Which biaxial strain in the (110) plane gives GaNi4CuSe8 (F-43m) a mean nearest-neighbour distance of 2.3857 Å, to within 0.0010 Å? Calculations with PBEsol in Quantum ESPRESSO are used to find out. Consider only -1.5, -0.75, 0, +0.75 and +1.5 %, since runs at any other setting are not possible here.

We begin at 0 % and obtain 2.3957 Å. The value so far is too high. Since stretching a crystal usually moves its atoms apart, the next setting is −0.75 %. It gives 2.3858 Å. This lies within the tolerance, and the search ends.